Which of these 11 films with (100) faces has an ionisation energy of 4.74 eV, within 0.10 eV? I calculate the ionisation energy one candidate at a time, with LDA in VASP 6.6.1. Structural relaxation was done separately, with PBE. The band gap of every candidate is already known from earlier calculations. I list them here.

| candidate | crystal structure | film | band gap (eV) |
|---|---|---|---|
| Si3GeC2(100) | C2 | 10.2 Å | 0.207 |
| Sn2SeS(100) | Pmn2_1 | 4.1 Å | 0.793 |
| TiO2(100) | P4_2/mnm | 9.3 Å | 2.325 |
| BaClF(100) | P4/nmm | 11.1 Å | 4.898 |
| ZrO2(100) | P4_2/nmc | 12.7 Å | 3.239 |
| Si5Ge(100) | Imm2 | 3.9 Å, H-capped | 1.985 |
| SiGe2Pb(100) | Pmn2_1 | 4.2 Å | 0.397 |
| SnPb4S5(100) | I4/mmm | 8.5 Å | 1.085 |
| SiGe2(100) | Pmn2_1 | 8.0 Å, H-capped | 1.146 |
| La4Y2O9(100) | C2/m | 13.5 Å | 1.646 |
| SnO2(100) | I-4 | 10.0 Å | 1.731 |

Previous results for films with (100) faces link band gap and ionisation energy. Those with a larger band gap mostly have a higher ionisation energy, and I choose on that basis. BaClF(100) comes first. It gives 6.36 eV. Too high. Moving to a smaller band gap, the next choice is ZrO2(100) (3.239 eV), which yields 5.92 eV. The result is above the target, so the next pick has a smaller band gap. That is Si5Ge(100), with 1.985 eV, and it gives 5.22 eV. A linear estimate gives a band gap of about 1.125 eV. Among the remaining candidates, SiGe2(100) is closest with 1.146 eV. It gives 4.69 eV. This crystal meets the target. Done after four runs.